We seek the volume per atom for which the calculated band gap of PbTe (rock salt) equals 0.99 eV within 0.01 eV. All runs use revPBE in the unnamed plane-wave code. Calculations are available only at the following settings: 33.604, 34.373, 34.99, 35.719, 37.177 and 37.906 Å³.

Starting at 34.373 Å³, the calculation gives 0.82 eV. This is too low. One run does not show which direction to take, so a second run is made at 37.177 Å³, giving 0.96 eV. A straight line through the last two runs reaches the target at about 37.78 Å³. The nearest available setting is 37.906 Å³, which gives 0.99 eV. This agrees with the target of 0.99 eV to within the tolerance, which ends the search after three runs.